## Tuning MoSeS (single layer) to a chosen minimum direct gap by varying the strain along the line at right angles to a shortest lattice vector under uniaxial stress

This search asks which strain along the line at right angles to a shortest lattice vector under uniaxial stress gives MoSeS (single layer) a minimum direct gap of 1.521 eV, within 0.005 eV. The calculations are done with PBE in GPAW 26.7.0. Runs can be done at -0.8, 0, +0.8 and +1.6 %, but not at any setting in between or beyond.

The search begins at 0 %, with a result of 1.553 eV. Since the result is too high and the direction is not yet known, we make a second run at -0.8 %. The result is 1.586 eV. A linear estimate from the last two runs points to about +0.78 %. We use +0.8 %, the nearest setting we can run, and obtain 1.523 eV. That falls close enough to 1.521 eV, and the search is done.